# Searching crystals that contain oxygen for a target minimum direct gap

Goal: a minimum direct gap of 3.653 eV ± 0.100 eV among 10 crystals that contain oxygen. Candidates are calculated one by one (N12, VASP). From earlier calculations, the candidates have the following mean nearest-neighbour distances.

```
candidate  structure  mean nearest-neighbour distance (Å)
Zr2GeSnO8        I-4                                 1.91
ZrO2        I4_1/amd                                 2.06
MgSiO3           R3c                                 1.79
Ba2SO           Pmma                                 2.85
Zr2SiGeO8        I-4                                 1.77
ScAuO2      P6_3/mmc                                 2.05
Zr2TiGeO8        I-4                                 1.85
TiZn2PbO6         R3                                 1.96
Li2O          rutile                                 1.88
K2O           rutile                                 2.63
```

For crystals that contain oxygen, earlier results link a larger mean nearest-neighbour distance mostly to a smaller minimum direct gap. The next candidate is picked accordingly.

The first candidate is MgSiO3, with a minimum direct gap of 6.102 eV. To come down, the search turns to a larger mean nearest-neighbour distance: K2O (mean nearest-neighbour distance 2.63 Å) yields 0.742 eV. By a straight line through the last two results, the target lies at a mean nearest-neighbour distance of about 2.17 Å, so ZrO2 (I4_1/amd) (2.06 Å) is next: 4.268 eV. Result: none found. The results so far and the search rule place the wanted mean nearest-neighbour distance between 2.06 Å and 2.63 Å, but no untried candidate lies in that range. Closest: ZrO2 (I4_1/amd), with 4.268 eV.